The question for SnO (litharge) is which biaxial strain in the plane normal to [001] gives a volume per atom of 16.96 Å³ within 0.02 Å³. Runs with r2SCAN+rVV10 in the unnamed plane-wave code settle it. Runs are possible only at -0.73, -0.38, 0 and +1.21 %, so the answer is limited to these settings.

A first run at 0 % yields 17.13 Å³. So far the result is too high. It is known that stretching a crystal usually gives it more volume. This points to -0.73 % as the next setting, which yields 16.96 Å³. The result is close enough to 16.96 Å³, and no further runs are needed.